The aim is to determine the biaxial strain in the (0001) plane at which the strain normal to the plane of La2TiFeO6 (R-3) reaches -0.9 % to within 0.2 %. The question is addressed through calculations with PBEsol in VASP. Runs were possible at -2, -1, +1 and +2 % only, and the discussion below is confined to these settings.

Beginning at -2 %, the first run returns 2.2 %. At +1 %, the calculation gives -1.0 %. This setting was selected because the preceding value was too high and because a crystal that is stretched in a plane usually gets thinner across it. This is sufficiently close to the target value of -0.9 %, and the search ends here. By interpolation between the results, the setting for exactly -0.9 % is estimated at about +0.91 %.